For BaSnSO2 (P4/mmm), the pressure is sought at which the volume per atom comes to 17.515 Å³ (within 0.040 Å³). The runs use LDA in SIESTA 5.4.2. The accessible settings are limited to 0, 1.5, 3 and 6 GPa.

First run: 6 GPa, giving 16.667 Å³. So far the value is too low, and pressure lowers the volume per atom. Hence the next run uses 3 GPa. Result: 17.074 Å³. Drawing a straight line through the last two results puts the target near -0.3 GPa. The run at 0 GPa, the nearest setting, gives 17.538 Å³. This lies within the tolerance of the target, so no further run is needed. Total: three runs.